# Setting the mean nearest-neighbour distance of WMo7N8 (P-6m2) by biaxial strain in the (0001) plane

For WMo7N8 (P-6m2), I searched for the biaxial strain in the (0001) plane that gives a mean nearest-neighbour distance of 2.1565 Å, within 0.0009 Å. The runs used PET-OMat-S in UPET. The settings available to me are -0.8, 0, +0.8 and +1.6 %, and nothing in between.

Starting at 0 %, I got 2.1623 Å. The current value is too high. The relevant fact here is that stretching a crystal usually moves its atoms apart. Following it, the next setting is −0.8 %. That run gives 2.1567 Å. That is within the tolerance, so the search stops here.